We search among 10 crystals of space group R-3m for one with a minimum direct gap of 0.5 eV. A difference of 0.1 eV is allowed. Each candidate is calculated in turn with HSE03 in the unnamed plane-wave code. The atomic positions and cells had been relaxed with PBEsol before these runs.

For each candidate we already know the mean atomic mass:

```
candidate  mean atomic mass (u)
ScTlSe2                  101.82
LuTlSe2                  134.32
SnPbTe2                  145.28
MgGeN2                    31.24
NaBiS2                    74.02
LiRhO2                    35.46
LiCoO2                    24.47
Pb2SeS                   131.36
ScInN2                    46.95
Sc2InBN4                  33.95
```

Earlier results hold a useful hint for crystals of space group R-3m. Those with a higher mean atomic mass tend to have a smaller minimum direct gap. So the mean atomic mass guides the search.

Our first choice is Sc2InBN4. The calculated minimum direct gap is 3.0 eV.

Too high. We need a higher mean atomic mass, so we take Pb2SeS (131.36 u). It gives 0.5 eV.

This is the crystal we want. It took two runs to find it.